Tuning of GeO2 (rutile) toward a target band gap by means of the thickness of a film with (100) faces

Runs at different values of the thickness of a film with (100) faces were performed with HSE06@PBE in GPAW 26.7.0 in order to bring the band gap of GeO2 (rutile) to 4.319 eV, within 0.030 eV. The geometries were not relaxed in these calculations but had been optimized earlier with PBEsol. Runs can be carried out at 4.4, 6.6, 8.9 and 11.1 Å and at no other settings.

The initial run is performed at 8.9 Å and gives 3.943 eV.

This value is too low. Since a single run does not show in which direction the setting must be changed, a second calculation is performed at 4.4 Å, which gives 4.335 eV. The result therefore agrees with the target of 4.319 eV within the tolerance, so no further runs were made. In total, two runs were required.